The task is to bring the volume per atom of AlBSb2 (Pmma) to 20.96 Å³, within 0.20 Å³, by changing the pressure. Each run is a rev-vdW-DF2 calculation in VASP 6.6.1. Only a fixed set of settings can be used. These are 0, 1.5, 3 and 6 GPa.

We begin with 6 GPa and obtain 20.04 Å³.

From physics we know that pressure lowers the volume per atom. The current value is too low, so we move to 1.5 GPa. The result is 21.45 Å³.

By a straight line through the last two runs, the target lies near 3.1 GPa. The nearest setting is 3 GPa. It yields 20.97 Å³.

The value matches 20.96 Å³ within the tolerance, and no further run is needed.